At which biaxial strain in the (0001) plane does the density of AlGa2In2As5 (R3m) come to 5.207 g/cm³, within 0.010 g/cm³? This is determined with GFN1-xTB in tblite. No settings other than 0, +1, +2 and +3 % were considered in the runs.

Starting at 0 %, a value of 5.231 g/cm³ is obtained. It is known that stretching a crystal usually lowers its density. As the current value is too high, +2 % is run next and gives 5.103 g/cm³. The target is enclosed by the runs at 0 % and +2 %. The setting +1 %, between them, is therefore tried, giving 5.167 g/cm³. Neither 0 % nor +1 %, adjacent among the available settings, gives a result within the tolerance, although the target of 5.207 g/cm³ lies between them. The closest result, 5.231 g/cm³, is obtained for 0 %. The target would be reached at about +0.4 % on a linear estimate.